Mg3Zn3Cd2S8 (Cmm2): lattice parameter a against share of Zn replaced by Be

Which share of Zn replaced by Be brings the lattice parameter a of Mg3Zn3Cd2S8 (Cmm2) to 7.6112 Å? We accept results within 0.0200 Å. Each run is done with VASP at the r2SCAN level. The list of possible settings is fixed: 0, 33.3, 66.7 and 100 %. Runs at other settings are not possible.

At 66.7 %, the first calculation gives 7.7345 Å.

The value is above the target. To find the direction, a second run is made at 0 %. The result is 7.9234 Å.

Wrong direction. A run at 100 %, on the other side, gives 7.6158 Å.

That is close enough to 7.6112 Å. We stop after three runs.